Which pressure brings the band gap of BaS (rock salt) to 2.21 eV, within 0.01 eV, can be answered with revTPSS calculations in VASP, and that is what was done here. The choice is restricted to 0, 1, 2 and 3 GPa, since those are the only settings at which runs can be made.

The search begins at 0 GPa, which gives 2.23 eV. The first run used the setting at the very end of the range, and its result was too high, so the search continued with the settings on the only side left, beginning with 2 GPa. It gave 2.17 eV. Following a linear estimate based on the last two runs, the target lies near 0.7 GPa. The nearest available choice, 1 GPa, gives 2.21 eV. The result is within the tolerance, which ends the search after three runs.